The task is to set the strain along [001] under uniaxial stress so that the uniaxial stress of Li2VCrO4 (C2/m) is -3.56 GPa, give or take 0.60 GPa. We use PBE calculations in VASP 6.6.1. The runs are limited to -3, -1.5, +1.5 and +3 %.

The first run is at -3 %. It gives -6.72 GPa. The result was too low, so the setting had to change. From physics, more stretching needs more tensile stress. This points to +1.5 %, which gave 3.13 GPa. Fitting a straight line to the last two runs, we expect the target at about -1.6 %. We run at -1.5 %, as close as we can get. The result is -3.25 GPa. This is within the tolerance of the target, so the search ends.

The table below lists all runs in the order they were made.

| strain (%) | uniaxial stress (GPa) |
|---|---|
| -3 | -6.72 |
| 1.5 | 3.13 |
| -1.5 | -3.25 |